Using AM05 in SIESTA 5.4.2, we search 11 crystals of space group I-4 for one with a minimum direct gap of 1.19 eV, allowing a deviation of 0.09 eV. Candidates are calculated one at a time.

The table below collects the mean nearest-neighbour distance of the candidates, taken from earlier calculations.

| candidate | mean nearest-neighbour distance (Å) |
|---|---|
| ZnIn2Te4 | 2.7074 |
| Na2AlGaS4 | 2.4053 |
| BBiO4 | 1.5778 |
| In2CdTe4 | 2.8232 |
| Y2AlGaN4 | 2.0179 |
| BAsO4 | 1.5210 |
| Ga2CdO4 | 1.9114 |
| AlGaAg2S4 | 2.3417 |
| NaAl2AgTe4 | 2.7053 |
| Al2CuAgTe4 | 2.6345 |
| ZrHfTiSiSe8 | 2.4569 |

In earlier results for crystals of space group I-4, the mean nearest-neighbour distance and the minimum direct gap mostly move in opposite directions, so a larger mean nearest-neighbour distance points to a smaller minimum direct gap. This guides the choice. We begin with Y2AlGaN4. Its minimum direct gap comes out as 2.71 eV. The value lies above the target. We therefore choose a crystal with a larger mean nearest-neighbour distance, namely Al2CuAgTe4 (2.6345 Å), which gives 1.20 eV. That is close enough to 1.19 eV, and the search among the crystals is complete.